It was to be found at which biaxial strain in the (001) plane the density of states near the Fermi level of Ti2Ta5Ru7 (P4/mmm) comes to 0.86 states/eV per atom, within 0.01 states/eV per atom. For this, calculations were run with PBEsol in GPAW. The answer has to be looked for among -0.75, 0, +0.75 and +1.5 %, since runs are possible at these settings only.

The first run, at 0 %, gave 0.82 states/eV per atom. Too low a value was obtained, and one run does not show which way to go. A second run at +1.5 % gave 0.91 states/eV per atom. From a straight line through the last two runs, the target is expected at about +0.67 %. The closest available setting is +0.75 %, and it gave 0.86 states/eV per atom. The target of 0.86 states/eV per atom is met within the tolerance, so no further runs were needed.